### Adjustment of the mean nearest-neighbour distance of Zr5Te4 (I4/m) by variation of biaxial strain in the (001) plane

Calculations with PBEsol in GPAW were used to establish at which biaxial strain in the (001) plane the mean nearest-neighbour distance of Zr5Te4 (I4/m) comes to 2.8688 Å, with a tolerance of 0.0030 Å. Calculations are available only at -4.5, -3, -1.5 and 0 %.

The first setting tested was −1.5 %, giving 2.9036 Å. It is known that stretching a crystal usually moves its atoms apart. Because the current value is too high, −4.5 % was chosen next, and it yielded 2.8684 Å. This is within the tolerance of the target, and the search was ended after two runs.